Task: find the pressure at which the mean nearest-neighbour distance of ZnSe (wurtzite) reaches 2.4179 Å, within 0.0020 Å. Calculations with Stillinger-Weber in LAMMPS answer this. The available settings are limited to 0, 1, 2, 3 and 4 GPa. No other values can be run.

A first calculation at 0 GPa yields 2.4547 Å. The current value is too high, and pressure usually brings the atoms closer together. The search therefore moves to 2 GPa. The result there is 2.4298 Å. A straight-line estimate gives about 3.0 GPa. The nearest setting, 3 GPa, yields 2.4189 Å. The target is met within the tolerance, which ends the search.